Which pressure gives Si6Sn5 (C2/c) a density of 5.614 g/cm³, within 0.030 g/cm³? Runs with PET-OMat-S in UPET are carried out until this is settled. Only the settings 0, 2, 4, 6 and 8 GPa can be used in the calculations.

The first run, at 8 GPa, gives 5.744 g/cm³.

Because the current value is too high and pressure raises the density, the setting is moved accordingly. The run at 6 GPa gives 5.614 g/cm³. This result lies within the tolerance of the target, and the search ends here.